Question: which strain along [0001] under uniaxial stress brings the mean nearest-neighbour distance of Zr3TaAl2C2 (P3m1) to 2.444 Å, within 0.001 Å? Method: PBE in VASP 6.6.1. Only -1.5, -0.75, 0, +0.75 and +1.5 % can be used as settings.

The search starts at +0.75 %. The result there is 2.441 Å. The value so far is too low. It is known that stretching a crystal usually moves its atoms apart. The next setting is therefore +1.5 %. It gives 2.444 Å. That is within the allowed distance from 2.444 Å. The search is complete.